Calculations with PBE in ABINIT are used to determine the pressure at which HfTi2O6 (C222) has a band gap of 3.747 eV, within 0.009 eV. Because the runs were restricted to 0, 1, 2 and 4 GPa, intermediate settings are not considered here.

At 1 GPa, the initial calculation yields 3.799 eV. Too high a value after one run leaves the direction open, so 2 GPa is tried next and gives 3.846 eV. From a straight line through the latest two points, the target is expected at about −0.1 GPa. The next run therefore uses 0 GPa, the closest available setting, and yields 3.749 eV. The result is close enough to the target value of 3.747 eV, so the search ends after three runs.